At which strain along [1-100] under uniaxial stress does Al3Ir (R-3m) have a mean nearest-neighbour distance of 2.619 Å, within 0.001 Å? The calculations below, done with r2SCAN in VASP, answer this. Runs are possible only at -2.4, -1.6, -0.8 and 0 %.

Starting at 0 % gives 2.623 Å. The value so far is too high. Since stretching a crystal usually moves its atoms apart, the next run was -1.6 %, which gave 2.615 Å.

A linear estimate through the last two runs gives about -0.80 %. -0.8 % is the nearest setting there, with 2.619 Å. This lies within the tolerance of the target, which ends the search.

Below is each run mentioned so far, in the sequence in which it was carried out.

```
strain (%),mean nearest-neighbour distance (Å)
0,2.623
-1.6,2.615
-0.8,2.619
```